Question: which pressure gives CaMgC2O6 (R-3) a minimum direct gap of 5.459 eV, within 0.006 eV? It is answered by runs with PBE in CP2K. The setting must be one of 0, 3, 6 and 9 GPa, as no other runs are possible.

A first calculation at 0 GPa yields 5.406 eV. Result of the first run: too low, at an extreme setting. That leaves the settings on one side only. Next: 6 GPa, which gives 5.472 eV.

Between 0 GPa and 6 GPa the result crosses the target, so the next run is at 3 GPa. It gives 5.442 eV. Neither 3 GPa nor 6 GPa gives a result within the tolerance, although the target of 5.459 eV lies between them and no setting exists in between. The nearer one is 6 GPa, which gives 5.472 eV. Interpolating linearly, the target would be reached at about 4.7 GPa.

Each run mentioned above appears in the following table, in the order it was made.

| pressure (GPa) | minimum direct gap (eV) |
|---|---|
| 0 | 5.406 |
| 6 | 5.472 |
| 3 | 5.442 |